The transverse strain of YAl2GaN4 (C2/m) as a function of the strain along [100] under uniaxial stress

The target is a transverse strain of -0.111 % for YAl2GaN4 (C2/m), with a tolerance of 0.020 %. The setting to be varied is the strain along [100] under uniaxial stress. All runs use LDA in CP2K. Runs are possible at -1, -0.5, +0.5 and +1 %, and at no other setting.

The search starts at -0.5 %, which gives 0.097 %.

So far the result is too high. It is known that a crystal that is stretched in one direction usually shrinks across it. The search therefore moves to +0.5 %. The value there is -0.098 %. This lies within the tolerance of the target, so the search ends.